# Search over biaxial strain in the (001) plane for a target density of CuPd (CsCl type)

The target is a density of 11.032 g/cm³ for CuPd (CsCl type), with a tolerance of 0.007 g/cm³. The setting varied is biaxial strain in the (001) plane, and each point is calculated with AM05 in SIESTA. Only -2, -1, 0, +1 and +2 % can be used as settings for the runs.

We start at +2 % and obtain 10.897 g/cm³. Because stretching a crystal usually lowers its density, a value that is too low points to 0 % as the next setting. That run gives 10.998 g/cm³. A straight line through the two latest results crosses the target at roughly -0.7 %. With -1 % as the nearest available setting, the run gives 11.020 g/cm³. A straight line through the last two results puts the target near -1.5 %. We run the nearest available setting, -2 %, and get 11.037 g/cm³. This meets the target within the tolerance, which ends the search.